The question considered here is the biaxial strain in the (001) plane at which AlGa2As2P (C2) attains a minimum direct gap of 1.250 eV, with a tolerance of 0.010 eV. Calculations with PBE+D3(BJ), carried out in GPAW 26.7.0, are used to answer it. The crystal structures had been relaxed with PBEsol beforehand. Calculations are available only at 0, +0.75, +1.5 and +2.25 %.

The search begins at +2.25 %, where the result is 1.054 eV.

A value that is too low at the very edge of the range leaves only one direction open. Accordingly, +1.5 % is tried next, with a result of 1.155 eV.

On a linear estimate from the last two points, the target would be met at about +0.79 %. A run at +0.75 %, the nearest setting available, gives 1.254 eV.

This satisfies the tolerance. The search therefore ends, having required three runs in total.